Tuning the in-plane stress of K2SiPbTe4 (C2/m) through the biaxial strain in the (001) plane

Which biaxial strain in the (001) plane puts the in-plane stress of K2SiPbTe4 (C2/m) at -0.762 GPa, allowing 0.070 GPa either way? Runs with MACE-MPA-0 in MACE provide the answer. Runs were possible at a fixed set of values, namely -1.5, -0.75, +0.75 and +1.5 %.

At +1.5 %, the first calculation yields 0.644 GPa. The value stands too high at this point. Because more stretching needs more tensile stress, the right move is clear. The search goes to +0.75 %. There it finds 0.341 GPa. A linear estimate from the last two runs puts the target near -1.98 %. We run at -1.5 %, the nearest setting. The result is -0.765 GPa. This result is close enough to the target of -0.762 GPa. The search is over after three runs.